I looked for a crystal among 12 crystals that contain gallium with an estimated Vickers hardness of 3.28 GPa, give or take 0.10 GPa. Each candidate was calculated in turn with PBE in VASP 6.6.1. From earlier calculations I have the formation energy for every candidate:

```
candidate    structure  formation energy (eV/atom)
AlGa3Sb4         P-4m2                     −0.1582
Al2Ga2Sb3As         Pm                     −0.2093
GaIn3P4          P-43m                     −0.2642
Ga2InAsP2         Imm2                     −0.3164
GaInAs2          P-4m2                     −0.2745
AlGaIn2As4       P-42m                     −0.3094
Ga2InP3           P3m1                     −0.3268
GaInSb2           P3m1                     −0.1085
AlGa2As3         I-4m2                     −0.3932
GaIn2Sb3         I-4m2                     −0.1210
GaIn3SbP3          R3m                     −0.1820
GaIn5As6            Cm                     −0.2518
```

Among crystals that contain gallium, a higher formation energy has mostly gone with a lower estimated Vickers hardness in earlier results, so I let that guide which candidate to try.

First candidate: Ga2InP3, with 6.35 GPa. To bring the value down I chose GaInSb2, with a higher formation energy (−0.1085 eV/atom). It gives 3.29 GPa. This is the crystal I was looking for, so the search ends here.